Aim: find among 12 films with (11-20) faces one whose surface energy is 0.40 J/m², within 0.07 J/m². Candidates are run one by one with PBE in the unnamed code. Values of mean nearest-neighbour distance already calculated for the candidates:

```
candidate,crystal structure,film,mean nearest-neighbour distance (Å)
Ga5AsP4(11-20),R3m,5.9 Å,2.374
HfVN2(11-20),P-6m2,7.4 Å,2.041
ZnGeN2(11-20),R3m,6.4 Å,1.856
Mg2Hg2SeS3(11-20),R3m,6.3 Å,2.455
BN(11-20),wurtzite,12.8 Å,1.527
ScNbC2(11-20),R-3m,9.6 Å,2.132
GaAlN2(11-20),P3m1,6.3 Å,1.853
MoN(11-20),P6_3/mmc,5.7 Å,2.081
ZnBe3Te2S2(11-20),R3m,5.8 Å,2.210
In2AsP(11-20),R3m,8.6 Å,2.584
KSbO3(11-20),R-3,8.2 Å,2.108
FePd(11-20),R-3m,5.4 Å,2.515
```

For films with (11-20) faces, earlier data show a lower surface energy mostly accompanying a larger mean nearest-neighbour distance. That trend informs which candidate comes next.

1. The first candidate is ZnGeN2(11-20), and its surface energy comes out as 1.08 J/m².
2. Since that is too high, KSbO3(11-20) is run next for its larger mean nearest-neighbour distance (2.108 Å). It gives 0.57 J/m².
3. On a straight line through the last two results, the target would lie at a mean nearest-neighbour distance of roughly 2.192 Å. Among the remaining candidates ZnBe3Te2S2(11-20) comes closest, with 2.210 Å. It gives 0.35 J/m².

ZnBe3Te2S2(11-20) meets the target with 0.35 J/m², after three runs in all.